The task is to find the thickness of a film with (0001) faces at which Li3Sb (P6_3/mmc) has a band gap of 0.741 eV, within 0.020 eV. The calculations are carried out with PBE in Quantum ESPRESSO 7.5. Calculations are possible at 4.2, 8.3, 12.5 and 16.7 Å, but not at any setting in between.

At 12.5 Å, the first calculation gives 0.871 eV. The value is too high. A second run, at 4.2 Å, is needed to see which direction helps, and it gives 1.251 eV. Moving this way made things worse, so the next run is at 16.7 Å, on the opposite side. It gives 0.753 eV. The target of 0.741 eV is met within the tolerance, and the search ends here.